Among 11 crystals of three elements, a crystal with a maximum zone-centre phonon frequency without LO shift of 653 cm⁻¹ (tolerance 20 cm⁻¹) is sought. Candidates are calculated one after the other with PBEsol using VASP.

In the following table, the volume per atom known from earlier calculations is shown for each candidate.

| candidate | volume per atom (Å³) |
|---|---|
| KCoO2 (R-3m) | 10.862 |
| CoPtSn4 (P4/mmm) | 20.679 |
| MgSiO3 (R32) | 8.720 |
| RbTlH2 (P4/mmm) | 19.553 |
| Al2CuAu (P2_1/m) | 15.360 |
| Cs3I2Br (I4/mmm) | 52.957 |
| Na2AuSn (F-43m) | 20.963 |
| Li8PtO6 (R-3) | 8.396 |
| Al3Rh2Ir (C2/m) | 13.215 |
| ScZn2Ni (Heusler) | 14.156 |
| CrPbO4 (Cmmm) | 11.719 |

For crystals of three elements, a lower maximum zone-centre phonon frequency without LO shift has mostly been found together with a larger volume per atom in earlier results, and candidates are chosen on this basis. For Na2AuSn, the first candidate, a maximum zone-centre phonon frequency without LO shift of 202 cm⁻¹ is calculated. Too low a value calls for a smaller volume per atom, and MgSiO3, with 8.720 Å³, is calculated next, yielding 817 cm⁻¹. A straight line through the last two results puts the target at a volume per atom of about 11.985 Å³. Of the candidates left, CrPbO4 comes nearest, at 11.719 Å³. It gives 662 cm⁻¹. This crystal is accordingly taken as the one that was looked for, and no further crystals are examined.